At which thickness of a film with (11-20) faces does the mean nearest-neighbour distance of MoP (WC type) reach 2.4076 Å, within 0.0008 Å? Calculations with PBEsol in VASP are used to find out. No setting other than 6.4, 8, 9.6 and 11.2 Å is available for a run.

The first run, at 9.6 Å, gives 2.4057 Å. This is too low, and one run does not show which direction to take. A second run at 6.4 Å gives 2.3922 Å.

Since the value moved away from the target, the direction is reversed. At 11.2 Å the result is 2.4079 Å. This meets the tolerance. The search is complete.